The task is to find a crystal with a work function of 4.848 eV, within 0.040 eV. There are 14 films that contain germanium to choose from. We calculate them one by one with PBEsol in VASP. We already have the mean nearest-neighbour distance for all candidates from earlier calculations. They are listed below.

| candidate | crystal structure | film | mean nearest-neighbour distance (Å) |
|---|---|---|---|
| NiPdGe(100) | P4/nmm | 9.0 Å | 2.3794 |
| PdIrGe(100) | P4/nmm | 9.6 Å | 2.4424 |
| ScAgGe(10-10) | – | 8 Å, Ag at the surface | 2.6581 |
| PdPtGe2(100) | Pmn2_1 | 3.6 Å | 2.5148 |
| MnCo2Ge(110) | Heusler | 8.0 Å | 2.3909 |
| NiRuGe2(110) | P4/mmm | 8.6 Å | 2.5005 |
| WMoSi2Ge2(100) | – | 8 Å, Ge at the surface | 2.6013 |
| CaGe2(11-20) | R-3m | 4.0 Å | 2.5593 |
| Si5Ge3C2(100) | I-4m2 | 7.2 Å | 2.1306 |
| GeC3N4(010) | – | 11 Å, Ge at the surface | 1.4897 |
| NiGe(100) | Pnma | 7.9 Å | 2.3493 |
| TiTaGe2(010) | Amm2 | 6.0 Å | 2.6020 |
| In2Ge(110) | antifluorite | 11.9 Å | 2.8800 |
| Cu2GeSe3(010) | Cc | 5.9 Å | 2.3766 |

We choose the next candidate with a rule from earlier results. For films that contain germanium, the work function is mostly smaller when the mean nearest-neighbour distance is larger.

First we calculate NiGe(100). Its work function is 4.688 eV.

This lies below the target. So we move to a smaller mean nearest-neighbour distance. Si5Ge3C2(100) has 2.1306 Å and gives 4.751 eV.

The value is below the target. Next comes GeC3N4(010), whose mean nearest-neighbour distance is smaller at 1.4897 Å. The result is 4.870 eV.

With this crystal the search is complete.